We want to find the pressure at which GaAlN2 (P-4m2) has a minimum direct gap of 3.422 eV, give or take 0.030 eV. To find it, we run LDA in Quantum ESPRESSO. Runs exist for 0, 4, 8, 12 and 16 GPa. Those are the only settings we can pick from.

So first we try 8 GPa. That gives 3.289 eV.

That's too low, but one run doesn't tell us which way to go, so we try 16 GPa next. It gives 3.527 eV.

A straight line through the last two results hits the target at roughly 12.5 GPa. The nearest setting to that is 12 GPa, which gives 3.412 eV.

That meets the target of 3.422 eV within the tolerance. The search took three runs in total.